**Search over thickness of a hydrogen-capped film with (110) faces for the target electron affinity of SiC (zinc blende)**

This search looks for the thickness of a hydrogen-capped film with (110) faces at which the electron affinity of SiC (zinc blende) comes to 2.36 eV, within 0.04 eV, using PBE in GPAW 26.7.0 with local orbitals. The search is limited to the settings 4.7, 7.8, 10.9 and 14 Å.

At 7.8 Å, the first calculation yields 2.91 eV. To find the direction after a result above the target, we run at 14 Å and obtain 3.27 eV. The direction of the last step is wrong. A run on the other side, at 4.7 Å, yields 2.38 eV. The target of 2.36 eV is met within the tolerance, so no further run is needed.